Calculations with r2SCAN, performed in GPAW, are used to find the thickness of a film with (001) faces at which TiTa2C3 (Immm) has a work function of 4.045 eV, allowing a deviation of 0.007 eV. Calculations are available only at the settings 4.7, 9.3, 14 and 18.7 Å.

A first calculation at 4.7 Å gives a value of 4.136 eV. First run: extreme setting, value too high. Only the settings on one side remain, so 14 Å comes next. Result: 3.998 eV.

Because one of the runs at 4.7 Å and 14 Å is above the target and the other below it, the search continues at 9.3 Å, between them, where the result is 4.046 eV. This meets the target of 4.045 eV within the tolerance, and the search concludes after three runs.

The following table summarizes every run in the order in which it was performed.

| thickness (Å) | work function (eV) |
|---|---|
| 4.7 | 4.136 |
| 14 | 3.998 |
| 9.3 | 4.046 |